This section looks for a net spin moment per atom of 0.12 μB, to within 0.02 μB, among 11 crystals that contain tungsten. The net spin moment per atom of each candidate is computed separately with r2SCAN in the unnamed plane-wave code. The geometries were taken from an earlier relaxation with PBEsol.

For each candidate, the density of states near the Fermi level from earlier calculations is given in the table.

```
candidate	DOS within 0.2 eV of the Fermi level (states/eV per atom)
CoW (R-3m)	0.867
CoIrW (Imma)	0.937
MnW (Cmm2)	0.802
Co2RhW (P4/mmm)	0.450
Co2CuW (P3m1)	0.856
VWO4 (Cmmm)	0.247
CoW (WC type)	0.885
VWO5 (Amm2)	0.217
RuWO5 (I4mm)	0.359
CrW2MoN4 (Cm)	0.441
CoNiW4 (R-3m)	0.823
```

For crystals that contain tungsten, earlier results indicate that the net spin moment per atom is mostly larger where the density of states near the Fermi level is higher. The choice of candidates follows this.

1. The search begins with RuWO5. Its net spin moment per atom is 0.22 μB.
2. Above the target, the search moves to a lower density of states near the Fermi level and takes VWO4 (0.247 states/eV per atom). This gives 0.35 μB.
3. VWO4 does not follow the expected trend: its result moved away from the target. Other factors besides the density of states near the Fermi level matter, and further candidates are calculated. Being above the target, this calls for a lower density of states near the Fermi level. VWO5, at 0.217 states/eV per atom, gives 0.13 μB.

The crystal matches the target value 0.12 μB within the tolerance, which ends the search.